# Search over the biaxial strain in the (0001) plane for a target band gap of AlInAsP (R3m)

The biaxial strain in the (0001) plane at which the band gap of AlInAsP (R3m) reaches 0.76 eV, within 0.02 eV, is sought by calculations with WC in Elk 10.4.9. Relaxation of the structures had been carried out beforehand with r2SCAN. No settings other than 0, +1, +2 and +3 % were considered in the runs.

The first calculation, at +2 %, results in 0.91 eV. With the value too high and only one run available, the direction is unknown. A second run is therefore made at +3 %, giving 0.76 eV. The target is thus met within the tolerance after two runs.